Here we search 10 sheets that contain tellurium for one with an electron affinity of 4.111 eV, with a tolerance of 0.030 eV. Each step is an r2SCAN calculation in VASP for a single candidate. The geometry of each crystal comes from an earlier relaxation with rev-vdW-DF2, a separate method.

Before we start, it helps to look at the band gap of each candidate, which is known from earlier calculations.

| candidate | form | band gap (eV) |
|---|---|---|
| CrGeTe3 | 2 layers | 0.62 |
| WMoTe4 | 2 layers | 1.10 |
| WTe2 | single layer | 1.21 |
| PbSb2Te4 | single layer | 1.03 |
| GeSnSb4Te8 | single layer | 0.69 |
| GeBi2Te4 | 2 layers | 0.85 |
| GeSb2Te4 | 2 layers | 0.40 |
| SnSb2Te4 | single layer | 0.83 |
| MoTe2 | parallel, Te over Te | 1.17 |
| CrSiTe3 | 2 layers | 0.72 |

When we look at earlier results for sheets that contain tellurium, a larger band gap tends to go with a smaller electron affinity. That gives us a sensible way to choose.

1. To begin, we take MoTe2, which gives 3.802 eV.
2. We are below the target, so we go to GeBi2Te4, whose band gap of 0.85 eV is smaller. This gives 4.139 eV.

This lies within the tolerance, so the search ends with this crystal.